**Which of the crystals that contain zinc has the wanted transverse speed of sound**

Which of 10 crystals that contain zinc has a transverse speed of sound of 1.5 km/s, within 0.1 km/s? The transverse speed of sound is calculated with LDA in SIESTA 5.4.2, one candidate at a time. Before the search begins, the mean atomic mass is already available for every candidate, as shown below.

```
candidate     structure  mean atomic mass (u)
Zn2TeS             P3m1                 72.60
ZnGeSe             P3m1                 72.33
ZnCdO2            P-4m2                 52.45
ZnCd2Hg2Te5        Imm2                132.94
ZnCdO2           P4/mmm                 52.45
ZnSnO3              R32                 46.42
ZnCd2Hg2Se5        Imm2                108.62
ZnAu3        Cu3Au type                164.07
ZnCd2Se3           P3m1                 87.85
ZnIr          CsCl type                128.80
```

To choose among the candidates, we use what earlier results for crystals that contain zinc show: a higher mean atomic mass mostly comes with a lower transverse speed of sound.

For ZnAu3, the first candidate, the calculated transverse speed of sound is 1.3 km/s. That is too low, so the next candidate has a lower mean atomic mass: ZnCd2Hg2Te5, with 132.94 u. It gives 1.5 km/s. This crystal meets the target of 1.5 km/s, and the search stops after two runs.